Below, the pressure is varied for Al2O3 (R-3c) until its Young's modulus lies within 1 GPa of 383 GPa. The calculations were done in UPET with PET-OMAD-S. Results can be looked up for the settings 0, 1.5, 3, 4.5 and 6 GPa, but not for any intermediate setting.

At 4.5 GPa, the first run gives 395 GPa. That is too high, and one run alone does not show which way to go, so a second run is made at 1.5 GPa. It gives 383 GPa. With this result the target of 383 GPa is met, and the search ends.